For HfO2 (P4_2/nmc), the aim is a band gap of 3.28 eV, within 0.07 eV, by adjusting the share of Hf replaced by Ti. Each run is calculated with PBEsol in GPAW. Calculations are available only at 0, 25, 50, 75 and 100 %.

The search starts at 0 %, which gives 4.57 eV.

The first run, at the extreme end of the available settings, gives a value above the target, so only the settings on one side remain. The next is 25 %, which gives 3.40 eV.

The direction was right but the step too small, so 50 % is tried next, giving 3.23 eV.

This lies within the tolerance, and the search ends after three runs.

By interpolation between the runs, the setting for exactly 3.28 eV is about 42.6 %.